# Finding the strain along [001] under uniaxial stress that gives SiGe2SnO8 (C2/m) a desired uniaxial stress

For SiGe2SnO8 (C2/m), the strain along [001] under uniaxial stress is sought at which its uniaxial stress comes to −1.758 GPa, within 0.300 GPa, by means of rigid-ion Morse calculations performed with LAMMPS. Calculations are available only at -1, -0.5, +0.5 and +1 %, so the answer can be given only in terms of these settings.

A first calculation at +1 % gives a value of 3.023 GPa. The present value is too high. Given that more stretching needs more tensile stress, the appropriate step is towards +0.5 %, and the run at that setting returned 1.513 GPa.

Drawing a straight line through the two most recent runs places the target at roughly −0.58 %, so the next run is made at the nearest available setting, −0.5 %, and gives −1.555 GPa. This lies within the tolerance of the target, and the search therefore ends here.